One candidate at a time, PBE calculations in GPAW give the minimum direct gap of 11 crystals that contain tin, until one reaches 2.91 eV within 0.09 eV.

The mean nearest-neighbour distance of each candidate is known from earlier calculations:

```
candidate             mean nearest-neighbour distance (Å)
Cs2SnPbCl6 (P4/mmm)                                3.0569
Ca2Sn (antifluorite)                               3.2776
GeSnO4 (I-4)                                       1.8127
ZnSnO2 (I4mm)                                      2.1144
TiSi2SnO8 (Immm)                                   1.8524
BaAl2SnO6 (R3)                                     2.0020
RbNaSn2I6 (P4/mmm)                                 3.3763
BaSnO2F2 (R3m)                                     2.2255
SnF2 (rutile)                                      2.3986
GeSnTe2 (R-3m)                                     3.0621
TiSnS4 (I-4m2)                                     2.4472
```

Earlier results for crystals that contain tin show that those with a larger mean nearest-neighbour distance mostly have a smaller minimum direct gap, which guides the choice. We start with TiSnS4, which gives 0.51 eV. Too low, so we move to a smaller mean nearest-neighbour distance: GeSnO4, with 1.8127 Å, gives 2.95 eV. The result meets the target of 2.91 eV within tolerance, and the search ends with this crystal after two runs.